**Strain along [100] under uniaxial stress needed for a chosen volume per atom in AuO2F6 (P-1)**

The volume per atom of AuO2F6 (P-1) should come to 12.464 Å³, give or take 0.007 Å³. We vary the strain along [100] under uniaxial stress and compute the volume per atom with r2SCAN+D3(BJ) in VASP. The search is limited to -3, -2, -1 and 0 %. Runs at other settings are not possible.

At 0 %, the first run gives 12.519 Å³. The current value is too high, and stretching a crystal usually gives it more volume. We therefore try -1 % and get 12.461 Å³. The result meets the tolerance. We stop here.